**Finding the biaxial strain in the (100) plane that gives YB3O6 (Ibam) its target effective hole mass**

This memo tracks a search: for YB3O6 (Ibam), what biaxial strain in the (100) plane brings the effective hole mass to 2.105 mₑ within 0.010 mₑ? Each run uses r2SCAN in the unnamed code. Keep in mind that the calculations can only be done at -2.4, -1.2, 0, +1.2 and +2.4 %.

First up is 0 %, giving 2.275 mₑ. That is too high, and one run does not show which way to move, so the second run goes at -1.2 %. It gives 2.357 mₑ. From the last two runs, a linear estimate lands at about +2.5 %. The closest setting we can use is +2.4 %. Result: 2.109 mₑ. Close enough to the target of 2.105 mₑ, so we are done after three runs.